This search looked for a crystal among 13 point defects in crystals that contain indium with a maximum gap near the Fermi level of 3.1 eV, within 0.1 eV. The maximum gap near the Fermi level was computed one candidate at a time, with LDA in VASP. From earlier calculations, the distance to the site's neighbours of every candidate was already known. These values are listed below.

| candidate | crystal structure | defect | mean distance to neighbours (Å) |
|---|---|---|---|
| Al2Ga2InP5 | Imm2 | 10% Si | 2.28 |
| AlInO3 | R3c | Ge-doped, cell of 40 atoms | 2.07 |
| Al4InSbAs4 | Imm2 | Zn-doped, cell of 30 atoms | 2.52 |
| Al3InN4 | Pm-3m | 6.25% C | 2.09 |
| InAlSb2 | R3m | Cd-doped, cell of 28 atoms | 2.76 |
| InP | wurtzite | Si-doped, cell of 36 atoms | 2.29 |
| Ga3InO6 | R3 | Cd-doped, cell of 40 atoms | 2.21 |
| AlGa2InO6 | R3 | Ti-doped, cell of 40 atoms | 2.05 |
| ScAlInN3 | P3m1 | S-doped, cell of 24 atoms | 2.35 |
| Sc2Al2InN5 | R3m | Zn-doped, cell of 40 atoms | 2.17 |
| Sc3AlIn2N6 | C2/m | 8.33% C | 2.22 |
| ScIn3O6 | R3 | Cd-doped, cell of 40 atoms | 2.25 |
| In2S3 | R-3c | 12.5% Cd | 2.64 |

For point defects in crystals that contain indium, earlier results had shown that a larger distance to the site's neighbours mostly went with a smaller maximum gap near the Fermi level. The next candidate was chosen with this in mind.

The search began with S-doped ScAlInN3. Its maximum gap near the Fermi level came out as 1.5 eV. To bring the value up, a candidate with a smaller distance to the site's neighbours was needed. The choice was Ge-doped AlInO3, at 2.07 Å, and its result was 2.3 eV. The value was too low. The next candidate therefore had a smaller distance to the site's neighbours: Ti-doped AlGa2InO6, with 2.05 Å, which gave 3.1 eV. This identified the crystal that had been sought, so no more candidates were checked.